### A crystal with the wanted ionisation energy among films that contain cadmium

Goal: among 10 films that contain cadmium, find one with an ionisation energy of 5.85 eV (tolerance 0.03 eV). Each candidate is calculated separately in VASP at the PBEsol level. Earlier calculations give the band gap of each candidate:

\begin{tabular}{lrrr}
\hline
candidate & crystal structure & film & band gap (eV) \\
\hline
Cd3Se2S(010) & Cmc2\_1 & 7.4 Å & 1.410 \\
Zn3Cd2Se2S3(11-20) & R3m & 4.0 Å & 2.467 \\
Cd4Se3S(10-10) & – & 15 Å, S at the surface & 1.064 \\
Cd2Hg2Te3Se(11-20) & P3m1 & 9.1 Å & 1.060 \\
CdSe(11-20) & wurtzite & 8.6 Å & 1.557 \\
MgCd2S3(11-20) & P3m1 & 4.1 Å & 2.525 \\
Sr2Cd3O5(001) & – & 12 Å, Sr at the surface & 0.544 \\
Cd2HgS3(11-20) & P3m1 & 6.2 Å & 1.405 \\
Cd4Te2SeS(010) & Cm & 6.6 Å & 1.470 \\
Zn2CdSe3(10-10) & P6\_3mc & 7.1 Å & 1.484 \\
\hline
\end{tabular}

Earlier results for films that contain cadmium show that those with a larger band gap mostly have a higher ionisation energy. This guides the choice.

Starting with Sr2Cd3O5(001), the ionisation energy comes out at 2.88 eV. The result is below target. Next comes Zn3Cd2Se2S3(11-20), whose band gap is larger at 2.467 eV, and it gives 6.01 eV. The result is above target. Next comes CdSe(11-20), whose band gap is smaller at 1.557 eV, and it gives 5.84 eV. This is the crystal that was looked for, so the search stops here.